For Ga3AlN4 (P3m1), the biaxial strain in the (0001) plane giving a mean nearest-neighbour distance of 1.951 Å, within 0.001 Å, is located through PET-OMat-S calculations in UPET. Calculations can be set up at -0.5, 0, +0.5 and +1 % and at no other settings.

At 0 %, the result is 1.941 Å.

The value is too low. Since stretching a crystal usually moves its atoms apart, the next run uses +0.5 %, which gives 1.946 Å.

A straight-line estimate gives about +1.00 %. The nearest setting, +1 %, yields 1.951 Å.

The target is met within the tolerance, which ends the search.